# Matching a desired density within a set of crystals of space group I4/mmm that contain sulfur

Which of 13 crystals of space group I4/mmm that contain sulfur has a density of 4.4 g/cm³, within 0.2 g/cm³? We answer this by calculating candidates one by one with PBE in VASP.

Below we list the mean atomic mass of all candidates, which is already known.

| candidate | mean atomic mass (u) |
|---|---|
| Bi2SO2 | 96.40 |
| Hg5Te4S | 154.54 |
| Al2AgS4 | 41.44 |
| NaAgS | 54.31 |
| Ba2HfS4 | 83.06 |
| Mg2CdSn2S5 | 55.87 |
| Ga2AgS4 | 53.65 |
| Ge4SnS5 | 56.95 |
| Sc2SO2 | 30.79 |
| ZnPb3Se2S2 | 113.63 |
| In2AgS4 | 66.54 |
| Cd2SnS3 | 73.28 |
| Ba2Hf2SO5 | 74.37 |

Since earlier results for crystals of space group I4/mmm that contain sulfur show that a higher mean atomic mass mostly goes with a higher density, this trend serves as a guide in the search.

For Ba2HfS4, the first candidate, the result is 4.9 g/cm³. The value lies above the target, so the next candidate should have a lower mean atomic mass. We choose Ba2Hf2SO5 (74.37 u) and obtain 7.5 g/cm³. Here the rule of thumb fails: Ba2Hf2SO5 lies further from the target, which shows that the mean atomic mass is not the only factor. Being above the target, this points to a lower mean atomic mass, so we try Sc2SO2 at 30.79 u. It yields 3.6 g/cm³. A straight line through the last two results puts the target at a mean atomic mass of about 39.73 u. Of the remaining candidates, Al2AgS4 comes nearest with 41.44 u, and it gives 3.1 g/cm³. Contrary to the rule of thumb, Al2AgS4 takes us further from the target. The mean atomic mass alone does not decide the outcome. Being below the target, this points to a higher mean atomic mass, so we try Ge4SnS5 at 56.95 u. It yields 4.4 g/cm³. This is the crystal that was sought, so the search ends here.